We look for the biaxial strain in the (001) plane at which the density of Al2Ga2As3P (P-4m2) reaches 4.17 g/cm³, within 0.01 g/cm³, and answer this with PET-OMAD-S calculations in UPET 0.3.1. We restrict the search to -1, -0.5, 0, +0.5 and +1 %, since the setup allows runs at these settings only.

Our first run uses +0.5 % and returns 4.19 g/cm³. The current value is too high, and stretching a crystal usually lowers its density. The next run therefore uses +1 % and returns 4.17 g/cm³. The result matches 4.17 g/cm³ within the tolerance, and the search stops after two runs.